Which share of Se replaced by Te gives Sb4Se3S3 (P2_1/m) a density of 5.532 g/cm³, within 0.010 g/cm³? Runs with PBE+D3(BJ) in VASP settle it. The available settings are 0, 16.7, 66.7, 83.3 and 100 %, and no others.

We start at 100 % and obtain 5.741 g/cm³. The first run used an end setting of the range and its result was too high, so only settings on one side remain. The next is 66.7 %, which gives 5.650 g/cm³. From a straight line through the last two points, the target lies at about 24 %. At 16.7 %, the nearest available setting, the run gives 5.526 g/cm³. That meets the target 5.532 g/cm³ within the tolerance. Search complete after three runs.